The question is which of 15 crystals that contain indium has an effective hole mass of 0.364 mₑ, within 0.070 mₑ. The effective hole mass is calculated for one candidate at a time with optB88-vdW in SIESTA 5.4.2.

The band gap of each candidate is known from earlier calculations and is listed below.

| candidate | structure | band gap (eV) |
|---|---|---|
| InPO3 | R3m | 0.58 |
| LiLu4InS8 | F-43m | 0.54 |
| ScGaIn2O6 | R3 | 2.13 |
| InBSbP | R3m | 0.55 |
| NaMn2InS4 | I-42m | 1.40 |
| Al2GaInP4 | Pm | 1.47 |
| AlGaInP3 | P3m1 | 0.77 |
| La2ScInO6 | R3 | 4.02 |
| LiInH2F2 | R3m | 2.05 |
| Al2InN3 | P-3m1 | 2.10 |
| Ga3InB2N6 | P3m1 | 0.95 |
| InBN2 | R3m | 0.82 |
| Ga3InSe2S2 | P3m1 | 0.66 |
| Ga2InN3 | I-4m2 | 0.54 |
| AlIn4P5 | R3m | 0.70 |

The choice is guided by earlier results for crystals that contain indium. In these, crystals with a larger band gap mostly also have a larger effective hole mass.

Starting with La2ScInO6, the effective hole mass is 1.957 mₑ.

The result is above the target. I turn to a crystal with a smaller band gap, Al2GaInP4 (1.47 eV), which gives 0.347 mₑ.

The search is complete after two runs, since this crystal is the one that was looked for.